Question: at which biaxial strain in the (001) plane does the in-plane stress of Mg2CdO3 (Immm) reach 8.416 GPa, within 0.900 GPa? Calculations with PET-OMat-S+D3(BJ) in UPET answer it. Runs are possible only at the following settings: -3, -1.5, +1.5 and +3 %.

A first run at −1.5 % yields −4.672 GPa. +1.5 % is chosen next, because the value is too low and more stretching needs more tensile stress. It gives 4.235 GPa. The last two runs give a linear estimate of about +2.9 %. At +3 %, the nearest available setting, the result is 8.294 GPa. That is within the tolerance. The search stops here, after three runs.